We want the volume per atom of EuZnCdP2 (P3m1) to be 21.11 Å³, give or take 0.08 Å³. The setting we change is the biaxial strain in the (11-20) plane. Each run is a MACE-MPA-0 calculation in MACE. The calculations can be done at -3, -1.5, 0, +1.5 and +3 %. No other settings are available.

Our first setting is 0 %. It gives 21.73 Å³. The last value was too high. Since stretching a crystal usually gives it more volume, the right move is toward -3 %. The result there is 20.95 Å³. The results at -3 % and 0 % fall on either side of the target. We try -1.5 %, which lies between them, and get 21.33 Å³. The settings -3 % and -1.5 % are neighbours, and the target of 21.11 Å³ lies between their results. Neither result is within the tolerance, though. The closest is -3 %, with 20.95 Å³. A straight line between the two results reaches the target at about -2.4 %.